# Screening of crystals of four elements for a target minimum direct gap

Which of 14 crystals of four elements has a minimum direct gap of 1.19 eV, within 0.20 eV, is examined here with HSEsol in VASP, the minimum direct gap being calculated for one candidate at a time. The calculations were carried out on structures that had already been relaxed with PBEsol.

For all candidates the mean atomic mass is available beforehand, as given below.

| candidate | structure | mean atomic mass (u) |
|---|---|---|
| Cd5TeSe2S2 | I-4m2 | 91.2 |
| NaAsPI | P4mm | 63.9 |
| YScAl2O6 | R32 | 28.4 |
| KHfPBr2 | P-6m2 | 81.7 |
| Y2ScInO6 | R3 | 43.4 |
| YScSi2O7 | C2 | 27.5 |
| KNaNb2O6 | R3 | 34.4 |
| HfTiSn2O8 | I-42m | 49.3 |
| K2BiSbF12 | Cmmm | 39.8 |
| KTi2BiO6 | P4/mmm | 44.0 |
| MgCd2SeS2 | P3m1 | 65.4 |
| Y2ScAl3N6 | P3m1 | 32.3 |
| Pb6Te3SeS2 | P31m | 147.4 |
| MgCu2SnS4 | I-4 | 49.8 |

In earlier results for crystals of four elements, crystals with a higher mean atomic mass were mostly found to have a smaller minimum direct gap, and this was taken into account in choosing the next candidate.

The search is begun with MgCd2SeS2, giving 1.97 eV. The value is too high, and KHfPBr2, having a higher mean atomic mass of 81.7 u, is therefore examined. It gives 1.69 eV. This result is too high, so a crystal with a higher mean atomic mass is taken next: Cd5TeSe2S2, with a mean atomic mass of 91.2 u. It gives 1.30 eV. The target of 1.19 eV is reached within the tolerance, and the search was completed after three runs with this crystal.